Our search covers 14 crystals that contain oxygen. The target is a minimum direct gap of 1.50 eV with a tolerance of 0.10 eV. Each step is one calculation with vdW-DF-cx in SIESTA 5.4.2. Before we begin, it helps to see what is known. Earlier calculations give the following formation energies for the candidates.

```
candidate                  formation energy (eV/atom)
TiO2 (P4_2/nmc)                                -3.242
MgPbO2 (P4mm)                                  -1.746
GeSnO2 (Cm)                                    -1.290
TaPb2BiO6 (R-3)                                -1.998
TaPb2SbO6 (Pmm2)                               -1.812
Li2TaSbO6 (R3)                                 -2.246
NaNbSe2O7 (Cmcm)                               -1.550
LaAlO3 (R-3c)                                  -3.557
ZrHfO4 (P-4m2)                                 -3.713
CsNbO3 (cubic perovskite)                      -2.606
BiSbO4 (Cmmm)                                  -1.216
TaVO5 (P2_1/m)                                 -2.728
La2ScAlO6 (R-3)                                -3.785
Ba2ZrPbO6 (P4/mmm)                             -2.764
```

Among crystals that contain oxygen, a higher formation energy has mostly gone with a smaller minimum direct gap in earlier results. This helps us decide which candidate to try.

1. Our first calculation is for Li2TaSbO6. The minimum direct gap is 2.97 eV.
2. The value is above the target. We therefore choose BiSbO4, which has a higher formation energy of -1.216 eV/atom, and obtain 1.49 eV.

That is close enough to 1.50 eV, and the search ends with this crystal.